This exercise looks for a formation energy of -0.88 eV/atom, within 0.10 eV/atom, among 13 crystals of space group I-42m. Candidates are run one after the other with LDA in GPAW 26.7.0.

Earlier calculations give the volume per atom for every candidate. These values are collected in the following table.

| candidate | volume per atom (Å³) |
|---|---|
| CdCu2SnS4 | 20.1 |
| NaAg2SbS4 | 23.6 |
| Ga4GeSb2Se | 25.4 |
| In4BiP3 | 27.1 |
| Al3InP4 | 21.1 |
| LuYAl2O6 | 9.6 |
| MgCu2SiS4 | 17.8 |
| ZnCu2GeTe4 | 25.6 |
| InB3P4 | 14.0 |
| ScAl2BiO6 | 9.8 |
| ZnCu2GeS4 | 17.7 |
| In4GeSb2Se | 30.7 |
| Al4GeSb2Se | 25.7 |

The search is guided by earlier results for crystals of space group I-42m: where the volume per atom is larger, the formation energy is mostly higher too. First we calculate Al3InP4: the formation energy is -0.51 eV/atom. This is too high, so the next candidate has a smaller volume per atom: MgCu2SiS4, with 17.8 Å³. It gives -0.84 eV/atom. With this result the target of -0.88 eV/atom is met, and the search among the crystals is complete.